**Which of the films that contain arsenic meets the ionisation energy requirement**

Out of 10 films that contain arsenic, one with an ionisation energy of 4.840 eV is wanted, within 0.010 eV. The ionisation energy of each candidate is calculated separately, with PBE in GPAW 26.7.0. All calculations used structures that had been relaxed beforehand with PBEsol. Previous calculations provide the band gap for all candidates, summarised here.

| candidate | crystal structure | film | band gap (eV) |
|---|---|---|---|
| Ga2InAs2P(100) | I-4m2 | 4.0 Å | 1.2 |
| Ga3As2P(10-10) | P6_3mc | 10.2 Å | 1.0 |
| GaIn2As3(100) | I-4m2 | 8.4 Å | 0.9 |
| Al3SbAsP(010) | Cm | 6.1 Å | 0.2 |
| AlGaInAs3(11-20) | P3m1 | 4.1 Å | 1.7 |
| GaTlAsP(11-20) | P3m1 | 8.2 Å | 1.0 |
| AlGaSbAs(11-20) | P3m1 | 4.2 Å | 1.6 |
| GaAs(110) | zinc blende | 10.0 Å | 0.8 |
| AlGaAsN(11-20) | P3m1 | 7.0 Å | 0.9 |
| GaInSbAs(11-20) | R3m | 6.5 Å | 0.2 |

Earlier results for films that contain arsenic show that those with a larger band gap mostly have a higher ionisation energy. This guides the choice of candidates.

A first calculation for AlGaInAs3(11-20) gives an ionisation energy of 5.197 eV.

This is too high, so the next candidate has a smaller band gap: GaAs(110), whose band gap is 0.8 eV. It gives 4.830 eV.

This crystal meets the requirement, and the search ends here.